## Finding the biaxial strain in the (0001) plane that gives WMoSeS3 (P3m1) a chosen volume per atom

The question here is which biaxial strain in the (0001) plane sets the volume per atom of WMoSeS3 (P3m1) to 17.786 Å³, within 0.020 Å³, and we answer it with PBE+D3(BJ) calculations in VASP 6.6.1. The available settings are -0.5, 0, +0.5 and +1 %, and no others.

The search begins at 0 %, where the result is 17.922 Å³.

So far the result is too high, and stretching a crystal usually gives it more volume. The search therefore continues with -0.5 % and obtains 17.775 Å³. With this value inside the tolerance, no further run is needed.